### A search among crystals that contain molybdenum for a given phonon-limited resistivity at 300 K

This page tracks a search through 14 crystals that contain molybdenum for a phonon-limited resistivity at 300 K of 18 μΩ cm within 2 μΩ cm, with each candidate calculated separately in the unnamed plane-wave code at the r2SCAN level.

Below is the Drude plasma energy of every candidate as obtained in earlier calculations.

| candidate | Drude plasma energy (eV) |
|---|---|
| TaWMo2 (Heusler) | 7.423 |
| TaNbMo2 (Heusler) | 8.093 |
| CuPtMo2 (Pmm2) | 4.798 |
| NbMo (Cmmm) | 8.180 |
| TaRuWMo (F-43m) | 4.782 |
| Ta3Mo2 (I4/mmm) | 7.062 |
| Ru3Mo (P-6m2) | 7.102 |
| Ti2AlMo (P4/mmm) | 4.173 |
| Nb3Mo (Fm-3m) | 8.623 |
| AlWMoC (P3m1) | 4.226 |
| Ti3Mo2 (R-3m) | 3.963 |
| MoGe (WC type) | 3.541 |
| Pt4Mo (I4/m) | 4.055 |
| TiTaMo4 (Cmmm) | 6.418 |

Among crystals that contain molybdenum, a higher Drude plasma energy has mostly gone together with a lower phonon-limited resistivity at 300 K in earlier results. We use this to choose the next candidate. Starting with Ti3Mo2, the phonon-limited resistivity at 300 K is 56 μΩ cm. Because the result is too high, we choose NbMo next, whose Drude plasma energy of 8.180 eV is higher. Its value is 5 μΩ cm. Fitting a straight line through the two most recent results gives a Drude plasma energy of about 7.105 eV, and the nearest remaining candidate, Ru3Mo at 7.102 eV, yields 18 μΩ cm. With this result the search is complete, as this crystal is the one we set out to find.